The aim was to find which of 8 crystals of space group P312 had a band gap of 3.234 eV, within 0.200 eV. The band gap was calculated for one candidate at a time with LAK in VASP. Relaxation of the structures had been done with r2SCAN, ahead of the calculations listed here.

The candidates, with their mean atomic mass as already known:

| candidate | mean atomic mass (u) |
|---|---|
| TiGeO4 | 30.7 |
| NbAl10W | 45.5 |
| HfGeO4 | 52.5 |
| SiGeO4 | 27.5 |
| CaTiMoO6 | 31.1 |
| GeSnO4 | 42.6 |
| SrHf2Si6PbO18 | 39.6 |
| TaAl10W | 52.9 |

Previous results for crystals of space group P312 indicated that the band gap mostly fell as the mean atomic mass rose, those with a higher mean atomic mass having a smaller band gap. The search followed this.

1. The search began with NbAl10W, which gave 0.000 eV.
2. This was too low, so a crystal with a lower mean atomic mass came next: CaTiMoO6, whose mean atomic mass was 31.1 u. It gave 3.100 eV.

Its result matched 3.234 eV within the tolerance, which made it the crystal looked for.